Using PBEsol in VASP 6.6.1, we search for the biaxial strain in the (001) plane at which the density of TiTaNbCo9 (P4mm) equals 10.334 g/cm³ to within 0.010 g/cm³. The only settings at which we can run the calculation are 0, +0.8, +1.6 and +2.4 %.

Our first run is made at 0 % and returns 10.411 g/cm³. To correct a value that is too high, we use the fact that stretching a crystal usually lowers its density. It points to +1.6 % as the next setting, for which we find 10.248 g/cm³.

A linear estimate from the last two runs places the target near +0.76 %. The nearest setting we can use is +0.8 %, and there the calculation gives 10.329 g/cm³. This meets the target of 10.334 g/cm³ within the tolerance, which brings the search to an end.